# Finding the biaxial strain in the (0001) plane that gives Rh3Pb2S2 (R-3m) the wanted in-plane stress

Let's find, for Rh3Pb2S2 (R-3m), the biaxial strain in the (0001) plane at which the in-plane stress is -1.461 GPa, allowing 0.300 GPa either way. The calculations are done with r2SCAN in VASP. Here the choice is fixed in advance: a run is possible at -1.6, -0.8, +0.8 and +1.6 % and at no other setting.

We start at +0.8 % and get 1.401 GPa. We are too high at this point. The physics helps here: more stretching needs more tensile stress. So we move to -0.8 %, and that gives -1.584 GPa. That is within the tolerance, so we stop.